The question is which of 12 crystals that contain vanadium has a density of 5.041 g/cm³, within 0.200 g/cm³. The density is calculated with MACE-MPA-0 in MACE, one candidate at a time.

What is known beforehand is the mean atomic mass of each candidate, as given below.

| candidate | structure | mean atomic mass (u) |
|---|---|---|
| LaV2AgO6 | P4/mmm | 44 |
| ZrHf2VO8 | C2/m | 52 |
| DyVO4 | I4_1/amd | 46 |
| VS2 | Pnnm | 38 |
| SrVS3 | P6_3/mmc | 47 |
| HfVS4 | Pc | 60 |
| VAlAs2Br2 | I-4m2 | 65 |
| Hf3VN4 | R-3m | 80 |
| V3CoNi3Si | Pm | 52 |
| V4GaS8 | F-43m | 41 |
| TiTaNbVO8 | Pmm2 | 42 |
| Zr2TiVSi4 | Pmm2 | 49 |

Among crystals that contain vanadium, a higher mean atomic mass has generally gone together with a higher density in earlier results, which helps to decide which candidate to try. Starting with ZrHf2VO8, the calculation gives 8.146 g/cm³. Since the result lies above the target, the next candidate should have a lower mean atomic mass. The crystal VS2, with 38 u, gives 3.964 g/cm³. A straight line through the last two results puts the target at a mean atomic mass of about 42 u. Of the candidates left, TiTaNbVO8 comes nearest, at 42 u, and gives 3.668 g/cm³. The rule of thumb fails for TiTaNbVO8, whose result lies further from the target than before. Evidently the mean atomic mass is not the only factor, and the search proceeds. To bring the result up, a crystal with a higher mean atomic mass is needed, and Zr2TiVSi4, with a mean atomic mass of 49 u, gives 5.025 g/cm³. The result lies within the allowed deviation from the target, and this crystal ends the search.